Among 10 crystals of four elements, we want one whose transverse speed of sound comes to 2.24 km/s, within 0.07 km/s. Calculations run one candidate at a time with SevenNet-l3i5 in SevenNet.

From earlier calculations, the mean nearest-neighbour distance is already known for every candidate:

| candidate | structure | mean nearest-neighbour distance (Å) |
|---|---|---|
| Ba3SrMn4O12 | P-3m1 | 2.13 |
| MgIn2GeO6 | R3 | 2.00 |
| Y2Sc3AlN6 | P3m1 | 2.27 |
| CrWCN | P3m1 | 2.09 |
| ScTaInC | P3m1 | 2.44 |
| MnFe2Pd5Pt4 | Pmmm | 2.74 |
| LiGa2CuSe4 | I-4 | 2.46 |
| HfTi2Pb3O9 | P4mm | 2.04 |
| TaMoSiC | R3m | 2.29 |
| Ni4CuAuSn2 | Amm2 | 2.60 |

Among crystals of four elements, a larger mean nearest-neighbour distance has mostly gone with a lower transverse speed of sound in earlier results. We use that to guide the choice.

1. Our first calculation is for MgIn2GeO6 and gives 3.44 km/s.
2. The value lies above the target, and TaMoSiC, whose mean nearest-neighbour distance of 2.29 Å is larger, is tried next. The result is 2.64 km/s.
3. A straight line through the last two results puts the target at a mean nearest-neighbour distance of about 2.44 Å. Of the candidates left, ScTaInC comes nearest (2.44 Å), and it gives 2.63 km/s.
4. Being too high, this points towards a larger mean nearest-neighbour distance. The candidate Ni4CuAuSn2, with a mean nearest-neighbour distance of 2.60 Å, gives 1.68 km/s.
5. Drawing a straight line through the last two points, the target should sit at a mean nearest-neighbour distance near 2.51 Å. The closest remaining candidate is LiGa2CuSe4 at 2.46 Å, which gives 2.01 km/s.

The search stops here without a match. Going by the results so far and the rule that guided the search, the crystal we are after should have a mean nearest-neighbour distance between 2.44 Å and 2.46 Å, but none of the candidates not yet tried falls in that range. The closest result came from LiGa2CuSe4, at 2.01 km/s. This took five runs in total.